Which of 13 sheets that contain niobium has a work function of 4.710 eV, within 0.100 eV? We calculate the work function one candidate at a time with PBEsol in VASP 6.6.1.

The mean nearest-neighbour distance of each candidate is known from earlier calculations and is listed in the following table.

| candidate | mean nearest-neighbour distance (Å) |
|---|---|
| NbWSe4 | 2.54 |
| NbWO4 | 2.03 |
| NbCoS4 | 2.31 |
| HfNbSe4 | 2.61 |
| NbCoSe4 | 2.44 |
| NbSnSe2S2 | 2.52 |
| NbSbTe4 | 2.86 |
| Nb2SnS6 | 2.49 |
| NbMoSe2S2 | 2.46 |
| NbO2 | 2.06 |
| NbW3S8 | 2.40 |
| Nb2PdTe6 | 2.70 |
| NbWS4 | 2.41 |

Among sheets that contain niobium, a larger mean nearest-neighbour distance has mostly gone with a smaller work function in earlier results, which helped direct the search.

The search starts with HfNbSe4, for which the work function is 5.006 eV. The result is above the target, so Nb2PdTe6, with a larger mean nearest-neighbour distance of 2.70 Å, is calculated next and gives 4.622 eV. After two runs, Nb2PdTe6 gives 4.622 eV, which meets the target of 4.710 eV.